# Searching among crystals of space group Fm-3m for a given mean nearest-neighbour distance

The target is a mean nearest-neighbour distance of 2.92 Å, within 0.03 Å, among 8 crystals of space group Fm-3m. Each candidate is calculated separately with PBEsol in VASP 6.6.1.

The mean atomic mass of each candidate is already known:

```json
[
  {"candidate": "Ba2TiSnO6", "mean atomic mass (u)": 53.72},
  {"candidate": "SrIrPb2O6", "mean atomic mass (u)": 79.02},
  {"candidate": "NaSr2BrO6", "mean atomic mass (u)": 37.41},
  {"candidate": "SrHf2PbO6", "mean atomic mass (u)": 74.78},
  {"candidate": "TaAlPb2O6", "mean atomic mass (u)": 71.83},
  {"candidate": "Cs3Ba", "mean atomic mass (u)": 134.02},
  {"candidate": "Rb2CuPbBr6", "mean atomic mass (u)": 92.11},
  {"candidate": "Ca2TaAlO6", "mean atomic mass (u)": 38.41}
]
```

Earlier results for crystals of space group Fm-3m show that those with a higher mean atomic mass mostly have a larger mean nearest-neighbour distance. This guides the choice.

The search starts with TaAlPb2O6: 2.10 Å.

The value is too low, so Rb2CuPbBr6 is tried next for its higher mean atomic mass of 92.11 u. It gives 2.84 Å.

That is too low, so a crystal with a higher mean atomic mass comes next: Cs3Ba, with 134.02 u. It gives 4.90 Å.

No untried candidate has a mean atomic mass between 92.11 u and 134.02 u, the range indicated by the results and the search rule. The search therefore ends without a hit. Of the crystals tried, Rb2CuPbBr6 came closest, at 2.84 Å.